Here the strain along [001] under uniaxial stress is varied until the volume per atom of AlAs (zinc blende) comes to 22.78 Å³, allowing 0.01 Å³ either way. Each run is a PET-OMAD-S calculation in UPET 0.3.1. Runs can be set up at -1.6, -0.8, 0, +0.8 and +1.6 %, but not at any setting other than these.

At 0 % the result is 22.90 Å³. The value so far is too high. Since stretching a crystal usually gives it more volume, the next setting to try is -1.6 %, which gives 22.78 Å³. That is within tolerance of the target, so the search stops here.